Among 14 crystals of space group P4/mmm, one with a formation energy of -2.5164 eV/atom, within 0.1000 eV/atom, was sought by calculating candidates in sequence with VASP and PBE+rVV10L. For each candidate, the mean nearest-neighbour distance was already available from earlier calculations. These values are as follows.

| candidate | mean nearest-neighbour distance (Å) |
|---|---|
| ZrNbC2 | 2.2909 |
| Fe6NiPt | 2.4978 |
| MnCo | 2.4631 |
| NiCu6Pt | 2.5407 |
| HfNbC2 | 2.2775 |
| TaNbW2 | 2.7993 |
| NiPtMo6 | 2.7292 |
| Sr2TiSnO6 | 2.1421 |
| TaW2Mo | 2.7714 |
| Mn2FeNi | 2.4628 |
| TiNbC2 | 2.2074 |
| HfWO4 | 2.1451 |
| TiTaW2 | 2.7764 |
| MnPd | 2.7019 |

Among crystals of space group P4/mmm, a larger mean nearest-neighbour distance has mostly gone with a higher formation energy in earlier results. This guided the choice of candidates. I began with MnPd, which gave -0.2459 eV/atom. With the result too high, a smaller mean nearest-neighbour distance was called for, and HfWO4 (2.1451 Å) came next, giving -2.4891 eV/atom. That places the crystal within the tolerance, and the search among the candidates ended there.